### Share of Co replaced by Ni required for a given net spin moment per atom in CoCu2Ag (P3m1)

Task: find the share of Co replaced by Ni at which CoCu2Ag (P3m1) has a net spin moment per atom of 0.50 μB (tolerance 0.01 μB). Calculations are run with r2SCAN in the unnamed code. Runs are possible only at the following settings: 0, 25, 50 and 75 %.

Run 1, at 75 %: 0.22 μB.

With the first value too low and the first setting already at the edge of the range, all remaining candidates lie on one side. The run at 25 % followed, giving 0.43 μB.

The last two runs, joined by a straight line, put the target near 8 %. At 0 %, the nearest available setting, 0.50 μB is obtained.

The result lies within the tolerance of the target, so the search was ended after three runs.